Reaching a set in-plane stress in GeBi2I2 (R-3m) by changing the biaxial strain in the (0001) plane

Target: an in-plane stress of -1.2 GPa for GeBi2I2 (R-3m), with a tolerance of 0.2 GPa. We vary the biaxial strain in the (0001) plane and calculate each case with PBE+D3(BJ) in VASP. The available runs are at -2.4, -1.2, +1.2 and +2.4 % only.

We start at -2.4 % and get -1.8 GPa. The current value is too low, and more stretching needs more tensile stress. So the next run uses +1.2 %. The result is 0.8 GPa. Drawing a line through the last two points puts the target near -1.6 %. We take -1.2 %, the closest option, and get -0.9 GPa. Between -2.4 % and -1.2 %, which are neighbours, the result passes through -1.2 GPa. Still, neither run is within the tolerance. We report -1.2 % as the closest, at -0.9 GPa. A straight line between the two points gives about -1.6 % for the target.